A screen of crystals that contain molybdenum for a target longitudinal speed of sound

The question here is which of 15 crystals that contain molybdenum has a longitudinal speed of sound of 6.7 km/s to within 0.1 km/s. We calculate the longitudinal speed of sound candidate by candidate with SevenNet-0, using SevenNet. We start from the volume per atom values of the candidates, which earlier calculations have already provided.

| candidate | volume per atom (Å³) |
|---|---|
| HfTiMo2Si8 (P2) | 14.4 |
| HfMoN2 (P-3m1) | 10.9 |
| MoAsP (Cm) | 15.9 |
| Al2RuMo5 (P-4m2) | 15.3 |
| Ta3Mo2 (R-3m) | 17.2 |
| TaMoC2 (P4/mmm) | 10.9 |
| ZrTiMoN3 (P3m1) | 10.6 |
| CoMoSi (half-Heusler) | 14.1 |
| Hf3MoN4 (P-6m2) | 11.3 |
| Hf2Ti2MoN5 (R3m) | 10.5 |
| WMo7N8 (Cm) | 10.3 |
| WMoN2 (Cc) | 10.4 |
| MoP2 (C2/m) | 14.7 |
| HfMo3N4 (P-3m1) | 10.6 |
| HfMoN2 (Pmm2) | 10.9 |

For crystals that contain molybdenum, earlier results indicate that the longitudinal speed of sound is mostly lower where the volume per atom is larger. We rely on this when choosing candidates.

We begin with Ta3Mo2, whose longitudinal speed of sound comes out at 4.4 km/s.

To bring the result up, we pick a crystal with a smaller volume per atom, namely WMo7N8 (10.3 Å³), and obtain 7.4 km/s.

Drawing a straight line through the last two points, we expect the target at a volume per atom of roughly 11.9 Å³. Hf3MoN4, at 11.3 Å³, is the nearest of those remaining and gives 5.4 km/s.

The value lies below the target, so we move to WMoN2, whose smaller volume per atom of 10.4 Å³ should help. It gives 6.7 km/s.

This is close enough to 6.7 km/s to satisfy the tolerance, and we take this crystal as the result.